**Screen of crystals that contain zinc by band gap**

The target is a band gap of 3.408 eV, with a tolerance of 0.050 eV, among 12 crystals that contain zinc. Each candidate is calculated in turn with PBE+D3(BJ) in CP2K.

The mean atomic mass is already known for every candidate and is listed below.

| candidate | structure | mean atomic mass (u) |
|---|---|---|
| ZnSe | wurtzite | 72 |
| Zn3Te2Se | P3m1 | 88 |
| Zn4TeS3 | Cm | 61 |
| Ca2ZnBi2 | Ibam | 113 |
| Zn2Sb2Te5 | P-3m1 | 112 |
| Zn5TeSe2S2 | I-4m2 | 68 |
| Zn2TeS | P3m1 | 73 |
| Zn3CdTe2S2 | Cmm2 | 78 |
| ZnCuSn2O4 | P4/nmm | 54 |
| ZnHgTeS | P3m1 | 106 |
| ZnSnAs2 | R3m | 83 |
| MgZn3Si4N8 | P1 | 28 |

For crystals that contain zinc, earlier results suggest that the band gap is mostly smaller where the mean atomic mass is higher. Candidates are chosen with this in mind. A first calculation for Zn4TeS3 yields a band gap of 0.840 eV. That is too low, so a crystal with a lower mean atomic mass comes next: MgZn3Si4N8, with 28 u. It gives 3.428 eV. That makes it the crystal sought, and the search stops after two runs.